### Screening crystals of space group R3m for a target minimum optical phonon frequency

Sought among 13 crystals of space group R3m: a minimum optical phonon frequency of 33.78 cm⁻¹, within 1.00 cm⁻¹. Candidates are calculated one at a time with Stillinger-Weber in LAMMPS. From previous calculations, the candidates have the following volumes per atom:

| candidate | volume per atom (Å³) |
|---|---|
| Zn2Hg6Te6SeS | 30.36 |
| Zn2Cd5Se6S | 25.75 |
| Zn3Cd2Te2Se3 | 26.80 |
| Zn4TeSeS2 | 22.92 |
| Zn4CdTe2S3 | 24.22 |
| Zn3Hg2S5 | 21.82 |
| Hg5TeSeS3 | 27.17 |
| Zn3Cd2TeS4 | 23.33 |
| Cd3HgTe3Se | 32.31 |
| CdHg4Te4Se | 32.59 |
| Cd2SeS | 26.23 |
| Zn4CdTe5 | 29.43 |
| Cd3Hg2Se3S2 | 26.65 |

Previous results for crystals of space group R3m mostly pair a larger volume per atom with a lower minimum optical phonon frequency, and candidates are chosen accordingly.

Starting with Cd2SeS: minimum optical phonon frequency 84.74 cm⁻¹. Above the target, so a larger volume per atom is tried next. CdHg4Te4Se, at 32.59 Å³, gives 23.51 cm⁻¹. A straight line through the last two results gives a volume per atom of about 31.52 Å³. The nearest candidate left, Cd3HgTe3Se with 32.31 Å³, gives 33.07 cm⁻¹. This crystal is the one looked for, and the search ends here.